## Finding the share of Si replaced by Ge for a target lattice parameter a in Li2Si2O5 (Ccc2)

The task is to find the share of Si replaced by Ge that gives Li2Si2O5 (Ccc2) a lattice parameter a of 5.8735 Å. The result may differ from the target by 0.0060 Å. Each run uses LDA in VASP. Runs can be carried out at 0, 25, 50, 75 and 100 % and at no other settings.

The first setting tried is 50 %. The calculation gives 5.8055 Å. The result is below the target. A single run gives no direction. So a second run follows at 100 %, and it gives 5.8739 Å. This value is close enough to 5.8735 Å. The search ends after two runs. Exactly 5.8735 Å would lie at about 99.7 %. This follows from interpolating between the runs.